The question is which of 10 tin-doped crystals has a substitution energy of 0.582 eV, to within 0.040 eV. The substitution energy is calculated for one candidate at a time with SevenNet at the SevenNet-l3i5 level.

Earlier calculations give the distance to the site's neighbours of each candidate, as listed in the table below.

| candidate | crystal structure | defect | mean distance to neighbours (Å) |
|---|---|---|---|
| Li2GePbSe4 | I-4 | Sn-doped, cell of 32 atoms | 2.9661 |
| In2Bi2Sb2Te9 | – | Sn-doped, sheet, cell of 30 atoms | 3.1665 |
| Hf2TaNbN4 | P-6m2 | Sn-doped, cell of 32 atoms | 2.4103 |
| Al2Ir | P4/mmm | Sn-doped, cell of 24 atoms | 2.9467 |
| GaCd2AgTe4 | I-42m | Sn-doped, cell of 32 atoms | 2.8668 |
| Sc2Ge2O7 | C2/m | Sn-doped, cell of 33 atoms | 1.9665 |
| GeSe2 | I-42d | Sn-doped, cell of 48 atoms | 2.9322 |
| BaCu2AsP | I4mm | Sn-doped, cell of 25 atoms | 2.6911 |
| SrCuSb | P6_3/mmc | Sn-doped, cell of 24 atoms | 2.5922 |
| AlInAsP | R3m | Sn-doped, cell of 28 atoms | 2.5864 |

The choice is guided by earlier results for tin-doped crystals, in which the substitution energy is mostly lower where the distance to the site's neighbours is larger.

Starting with Sn-doped Li2GePbSe4, one obtains a substitution energy of 0.433 eV. To raise the result, a candidate with a smaller distance to the site's neighbours is needed, and Sn-doped GeSe2 (2.9322 Å) is calculated next, giving 0.472 eV. This is too low, so a crystal with a smaller distance to the site's neighbours is taken next: Sn-doped BaCu2AsP, whose distance to the site's neighbours is 2.6911 Å. It gives 0.584 eV. The result agrees with the target of 0.582 eV to within the tolerance, so this crystal is the one required.